The target is a band gap of 0.244 eV for Ga2In4As3P3 (Cm), with a tolerance of 0.002 eV. The setting varied is the biaxial strain in the (001) plane. Each run uses PBEsol in Quantum ESPRESSO. The set of possible settings was limited to -1.5, -1, -0.5 and 0 %.

Run one is at -1 %, with a result of 0.249 eV. The target is lower than this. A second point at -1.5 % is taken to find the direction. It returns 0.251 eV. Fitting a straight line to the last two runs points to about +0.25 %. We take 0 % as the nearest option. The result is 0.167 eV. The runs at -1 % and 0 % lie on opposite sides of the target. The next setting, -0.5 %, lies between them. It yields 0.237 eV. The target of 0.244 eV is not reached within the tolerance by any available setting. It lies between the results of the neighbouring settings -1 % and -0.5 %. The nearer result is 0.249 eV, obtained with -1 %. A linear estimate places the target at about -0.79 %.

The table below lists all runs described above, in the order in which they were made.

```
strain (%)  band gap (eV)
-1                  0.249
-1.5                0.251
0                   0.167
-0.5                0.237
```